## Setting the minimum direct gap of ZrSn3S8 (single layer) through the strain along the line at right angles to a shortest lattice vector under uniaxial stress

At which strain along the line at right angles to a shortest lattice vector under uniaxial stress does the minimum direct gap of ZrSn3S8 (single layer) reach 1.234 eV, within 0.004 eV? PBE calculations in VASP answer this. Calculations are available only at the following settings: -1.5, -0.75, 0, +0.75 and +1.5 %.

A first run is made at −1.5 %. It gives 1.242 eV. A value that is too high at an extreme setting leaves one direction open. The search moves to 0 %, which gives 1.206 eV. Since the results at −1.5 % and 0 % bracket the target, a run at −0.75 % comes next and gives 1.233 eV. The value falls inside the tolerance around the target, 1.234 eV, and the search ends. By interpolation, the setting for exactly 1.234 eV is about −0.833 %.